Finding the biaxial strain in its plane for a set band gap in HfS2 (single layer)

At which biaxial strain in its plane does the band gap of HfS2 (single layer) come to 1.87 eV, within 0.03 eV? Calculations with r2SCAN in GPAW 26.7.0 answer this. Runs are possible at -1.5, 0, +1.5 and +3 % only.

The first run, at 0 %, gives 1.69 eV. The result lies below the target. A second run at +3 % shows the direction and gives 2.03 eV. The last two runs, joined by a straight line, point to about +1.6 %. The search takes +1.5 %, the nearest available, and obtains 1.87 eV. With this result inside the tolerance, the search concludes after three runs.

The runs above are summarized in the next table, in the order in which they took place.

```
strain (%)	band gap (eV)
0	1.69
3	2.03
1.5	1.87
```